Tuning the mean nearest-neighbour distance of CsCdF3 (cubic perovskite) by biaxial strain in the (001) plane

For CsCdF3 (cubic perovskite), the question was at which biaxial strain in the (001) plane its mean nearest-neighbour distance would equal 2.4274 Å, to within 0.0010 Å. Runs with r2SCAN in GPAW were made to answer it. Runs could be performed only at -1, 0, +1 and +2 %.

A first run was made at 0 % and gave 2.4235 Å. The value so far was too low. Since stretching a crystal usually moves its atoms apart, the next run used +2 %, which gave 2.4328 Å.

A linear estimate from the last two runs put the target at about +0.8 %, so the next run was made at the nearest available setting, +1 %. It gave 2.4275 Å. The search was therefore finished, having reached 2.4274 Å within the tolerance.

All runs described above are listed below in the order in which they were carried out.

```
strain (%)  mean nearest-neighbour distance (Å)
0                                        2.4235
2                                        2.4328
1                                        2.4275
```